## Search over share of Pt replaced by Sn for a prescribed density of PtSe2 (CdI2 type)

We sought the share of Pt replaced by Sn at which the density of PtSe2 (CdI2 type) reaches 6.074 g/cm³, within 0.200 g/cm³, using PBE+D3(BJ) calculations in the unnamed code. Runs are available at 0, 33.3, 66.7 and 100 % and at no other settings.

The first run, at 33.3 %, gives 8.405 g/cm³.

Since the first value is above the target and its dependence on the setting is not yet known, a second run at 0 % was made. The result is 9.853 g/cm³.

A straight line through the last two runs reaches the target at about 87 %. The nearest available setting is 100 %, which gives 5.989 g/cm³.

This lies within the tolerance, and the search ends here.

A full record of the runs, in the order in which they were made, is given below.

```
share replaced (%)  density (g/cm³)
33.3                          8.405
0                             9.853
100                           5.989
```